**BiSbO4 (Cmmm): strain along [010] under uniaxial stress required for a target volume per atom**

At which strain along [010] under uniaxial stress does the volume per atom of BiSbO4 (Cmmm) come to 14.60 Å³, within 0.01 Å³? This is determined with PET-MAD-S 1.6 in UPET. Computations were restricted to 0, +0.8, +1.6 and +2.4 %.

Starting at 0 %, the result is 14.32 Å³. The value so far is too low. Since stretching a crystal usually gives it more volume, the next setting is +1.6 %, which gives 14.51 Å³. From a straight line through the last two results, the target lies at about +2.36 %. We run at +2.4 %, the nearest setting available, and obtain 14.61 Å³. This is within tolerance of the target, and the search ends.